The volume per atom giving a pressure of −1.2 GPa ± 0.4 GPa for Bi (diamond) is sought. Runs are made with LDA in the unnamed code. The available settings are limited to 33.512, 39.519, 43.111, 46.703 and 48.5 Å³.

The search begins at 39.519 Å³, which gives 5.8 GPa.

The value so far is too high. Since a smaller volume means a higher pressure, the next setting was taken on the side this indicates: 46.703 Å³, which gave −1.3 GPa. The value is within the tolerance, and the search was stopped here, after two runs.